# TiSiGeO6 (P2): adjusting biaxial strain in the (001) plane to obtain a required mean nearest-neighbour distance

The aim is to find the biaxial strain in the (001) plane at which TiSiGeO6 (P2) attains a mean nearest-neighbour distance of 1.6591 Å (tolerance 0.0008 Å). Calculations with rigid-ion Morse in LAMMPS are used to answer this. Results can be obtained at -3, -2, -1 and 0 %. Intermediate or additional settings are not available.

The first run, at 0 %, gives 1.6607 Å. At this stage the result is too high. It is known that stretching a crystal usually moves its atoms apart. The search therefore moves to -1 %, where the value is 1.6569 Å. The search ends without a suitable setting. Settings -1 % and 0 % are adjacent and bracket the target of 1.6591 Å, but both results fall outside the tolerance. Of the two, 0 % comes closest, at 1.6607 Å. A straight line between them would meet the target near -0.4 %.